To find the share of Pt replaced by Rh giving Pt (fcc) a volume per atom of 14.98 Å³ (tolerance 0.08 Å³), a series of PBEsol calculations was carried out in VASP 6.6.1. Results can only be obtained for 0, 25, 50, 75 and 100 %.

The first run, at 100 %, gives 13.49 Å³. With the first result too low at an end of the range, only one side of the settings was left to try. Setting 75 % came next and yielded 13.86 Å³. This moved towards the target but fell short. A run further on, at 50 %, gives 14.24 Å³. A linear estimate from the last two runs puts the target at roughly 1 %. The closest setting available is 0 %, and it gives 15.02 Å³. That is close enough to the target of 14.98 Å³, and the search stops after four runs.